The aim is an in-plane stress of -6.49 GPa for Ti5CoSb2 (I4/mcm), within 0.60 GPa, and the setting to vary is the biaxial strain in the (100) plane. Each run is a PBE calculation in the unnamed plane-wave code. My calculations are limited to the following settings: -3, -1.5, +1.5 and +3 %.

Starting at -1.5 %, I find -3.27 GPa.
I have a value that is too high. Because more stretching needs more tensile stress, the next setting to try is -3 %, and it yields -6.84 GPa.
That is within the tolerance, so I stop here.
An interpolation between the runs puts the exact value of -6.49 GPa at about -2.85 %.